From a set of 8 crystals that contain cobalt, a crystal with a density of states near the Fermi level of 1.21 states/eV per atom, allowing a deviation of 0.03 states/eV per atom, is to be found. Each candidate is calculated individually in Quantum ESPRESSO at the TPSS level. Relaxed structures from r2SCAN served as input for the calculations reported here.

The mean atomic mass of each candidate is already known and is listed in the following table.

| candidate | structure | mean atomic mass (u) |
|---|---|---|
| TiTaCo2Ru2 | Imm2 | 91.47 |
| Mg2Co3Ni3C2 | P4mm | 42.55 |
| ScCo3B2 | P6/mmm | 40.56 |
| Co2NiSi6 | P-3m1 | 38.34 |
| Mg2Co3Ni3C2 | Pmmm | 42.55 |
| MnCo | WC type | 56.94 |
| TaCo3 | Cu3Au type | 89.44 |
| TiCo3Ru3Mo | P4mm | 77.98 |

Earlier results for crystals that contain cobalt show that those with a higher mean atomic mass mostly have a higher density of states near the Fermi level. This is used to guide the choice of candidates.

The search starts with TiCo3Ru3Mo, which gives 1.15 states/eV per atom.

This result is below the target, so a crystal with a higher mean atomic mass is taken next: TaCo3, whose mean atomic mass is 89.44 u. It gives 0.88 states/eV per atom.

Contrary to expectation, TaCo3 gives a value further from the target. This indicates that the mean atomic mass is not all that counts, and further candidates are considered. A higher mean atomic mass is sought in the next candidate because the last result lies below the target. This leads to TiTaCo2Ru2, with 91.47 u, which gives 1.22 states/eV per atom.

For TiTaCo2Ru2, the calculated value of 1.22 states/eV per atom is sufficiently close to the target, so no further candidates are needed.